The question is which of 10 crystals that contain silicon reaches a band gap of 1.643 eV, give or take 0.100 eV. Each candidate gets its own PBE calculation in Quantum ESPRESSO. All structures had already been relaxed with PBEsol before these calculations. We already have the mean atomic mass for every candidate, listed below.

```json
[
  {"candidate": "HfTiSi2Ge2", "structure": "C2", "mean atomic mass (u)": 71.30},
  {"candidate": "SiGeSn2O8", "structure": "I-4", "mean atomic mass (u)": 38.84},
  {"candidate": "TaSi2", "structure": "Fddd", "mean atomic mass (u)": 79.04},
  {"candidate": "NbW2MoSi8", "structure": "Cmmm", "mean atomic mass (u)": 65.10},
  {"candidate": "Li2CdSiO4", "structure": "Pmm2", "mean atomic mass (u)": 27.30},
  {"candidate": "Si3GeO8", "structure": "P321", "mean atomic mass (u)": 23.74},
  {"candidate": "ZnSiO3", "structure": "Imm2", "mean atomic mass (u)": 28.29},
  {"candidate": "CdCu2SiSe4", "structure": "I-4", "mean atomic mass (u)": 72.93},
  {"candidate": "Mg4Si2GeSnO12", "structure": "P1", "mean atomic mass (u)": 26.84},
  {"candidate": "CoPtRu2Si4", "structure": "Pm", "mean atomic mass (u)": 71.06}
]
```

In crystals that contain silicon, the trend from earlier results is that the band gap is mostly smaller where the mean atomic mass is higher. We'll let that guide the choice. Our first calculation is for Mg4Si2GeSnO12, and it gives 2.959 eV. Since the result is above the target, we pick SiGeSn2O8 with its higher mean atomic mass of 38.84 u. That gives 1.674 eV. So the search stops here: this crystal is the one, found after two runs.